A screen of films that contain cadmium for a chosen ionisation energy

The task was to find a crystal with an ionisation energy of 5.7 eV, within 0.1 eV, among 13 films that contain cadmium. Calculations used PBE+D3(BJ) in GPAW, one crystal after another. Before these calculations, the structures were relaxed with PBE.

We started from earlier results. The table gives the band gap for each candidate.

```
candidate           crystal structure                    film  band gap (eV)
Cd2Si2BiAs3(11-20)                  –  8 Å, Bi at the surface           0.24
BaCdSbF(100)                   P4/nmm                   4.6 Å           0.72
CaCd2As2(11-20)                 P-3m1                   8.9 Å           0.39
Li4CdP2(11-20)                   R-3m                   6.6 Å           0.92
In4CdAs4S(11-20)                  R3m                   4.3 Å           1.53
CdSiAs2(11-20)                      –  8 Å, As at the surface           0.35
CdSnP2(11-20)                     R3m                   4.2 Å           1.38
CdS(110)                  zinc blende                  16.8 Å           1.35
ZnCdO2(11-20)                     R3m                   5.1 Å           1.10
MgCd2Te3(11-20)                  P3m1                   9.3 Å           1.74
HgCdSe2(11-20)                   P3m1                   4.4 Å           1.73
CdSnTe3(11-20)                    R3m                   8.8 Å           0.75
Cd2Si2As3P(11-20)                   –   8 Å, P at the surface           0.40
```

Earlier results for films that contain cadmium showed a pattern. Those with a larger band gap mostly had a higher ionisation energy. This guided the choice. A first calculation on Cd2Si2BiAs3(11-20) gave an ionisation energy of 4.4 eV. That was too low. So a crystal with a larger band gap came next: CdS(110), with 1.35 eV. It gave 6.0 eV. We drew a straight line through the last two results. It reached the target at a band gap of about 1.14 eV. The closest remaining candidate was ZnCdO2(11-20) (1.10 eV). It gave 5.7 eV. That was within the tolerance, so this crystal was the one sought. No more crystals were tried.